### Screening crystals that contain gallium for a target minimum direct gap

We have 15 crystals that contain gallium and want one with a minimum direct gap of 0.64 eV, allowing 0.08 eV. Calculations with PBE+D3(BJ) in GPAW 26.7.0 are made for one candidate at a time.

Earlier calculations have already provided the mean nearest-neighbour distance for all candidates. They are collected in the following table.

| candidate | structure | mean nearest-neighbour distance (Å) |
|---|---|---|
| Ga7InTe8 | P3m1 | 2.60 |
| GaInS2 | P6_3mc | 2.44 |
| Al3Ga5Te8 | P3m1 | 2.58 |
| GaTeCl | Pnnm | 2.37 |
| Ga2SbP | P-4m2 | 2.47 |
| GaN | wurtzite | 1.98 |
| Ga4TeSe3 | Cm | 2.49 |
| Ga5InTe5Se | Cm | 2.58 |
| Ga4Te3Se | P3m1 | 2.54 |
| GaInCu2Te4 | I-4 | 2.60 |
| Al2GaAs3 | I-4m2 | 2.46 |
| GaAlSb2 | P-4m2 | 2.66 |
| GaInSe2 | Pm | 2.55 |
| AlGaIn2Te2Se2 | Pm | 2.58 |
| AlGaO3 | R-3 | 1.90 |

To choose the next candidate, we use a trend seen in earlier results for crystals that contain gallium: where the mean nearest-neighbour distance is larger, the minimum direct gap is mostly smaller.

The search opens with Ga7InTe8. Its minimum direct gap is 0.36 eV. This is too low, so we turn to a crystal with a smaller mean nearest-neighbour distance: Ga4Te3Se, whose mean nearest-neighbour distance is 2.54 Å. It gives 0.29 eV. The value for Ga4Te3Se lies further from the target, which the rule of thumb did not predict. So the mean nearest-neighbour distance is not all that matters, and we go on. We fall short of the target, so the next candidate is Al2GaAs3, with a smaller mean nearest-neighbour distance of 2.46 Å. Its result is 1.29 eV. By a straight-line estimate, we want a mean nearest-neighbour distance of about 2.51 Å. The remaining candidate closest to this is Ga4TeSe3, at 2.49 Å, and it gives 0.56 eV. That is close enough to the target of 0.64 eV, so this crystal is our answer.